# Choosing the thickness of a film with (001) faces that gives HfSi (Pnma) a wanted mean nearest-neighbour distance

We want the thickness of a film with (001) faces at which HfSi (Pnma) has a mean nearest-neighbour distance of 2.5687 Å, give or take 0.0006 Å. To find it we run PET-OMat-S calculations with UPET. We're limited here, because the only settings available for a run are 5.2, 7.8, 10.3 and 12.9 Å.

We start at 7.8 Å, which gives 2.5623 Å.

We're too low, and we need a second point to see the trend, so we run at 5.2 Å. The result is 2.5589 Å.

Wrong direction, so we turn around and try 10.3 Å, which gives 2.5688 Å.

That is within the tolerance of the target, so the search stops here.